# Setting the strain along [110] under uniaxial stress to reach a target minimum direct gap in LaTeCl (P4/nmm)

This section finds the strain along [110] under uniaxial stress that gives LaTeCl (P4/nmm) a minimum direct gap of 1.718 eV, within 0.006 eV. All runs used PBE0 as implemented in PySCF 2.15.1. Structural relaxation had been done with r2SCAN before these calculations. Only -3.6, -2.4, -1.2 and 0 % are available as settings for the runs.

We started at 0 %. This gives 1.800 eV.
An extreme setting was tried first. It gave a value that was too high, which left settings on one side only. The second run, with −1.2 %, gave 1.758 eV.
A straight line through the last two runs points to about −2.3 %. The run at −2.4 %, the nearest setting, gives 1.720 eV.
The target was 1.718 eV, and this result is within the tolerance. The search ended after three runs.